# Zn3AlPt3Sn (Amm2): matching a target mean nearest-neighbour distance by adjusting the pressure

The question here is at which pressure the mean nearest-neighbour distance of Zn3AlPt3Sn (Amm2) reaches 2.578 Å, within 0.002 Å. We answer it with PBE calculations in VASP. Runs can be done at 0, 3, 6 and 12 GPa, but not at any setting in between or beyond.

A first calculation at 0 GPa yields 2.621 Å.
The current result is too high. Given that pressure usually brings the atoms closer together, the setting 3 GPa is the sensible next step, and it yields 2.609 Å.
From a straight line through the two latest results, the target should be reached at about 10.8 GPa. Running at 12 GPa, the nearest option, gives 2.578 Å.
That meets the target of 2.578 Å. The search is complete after three runs.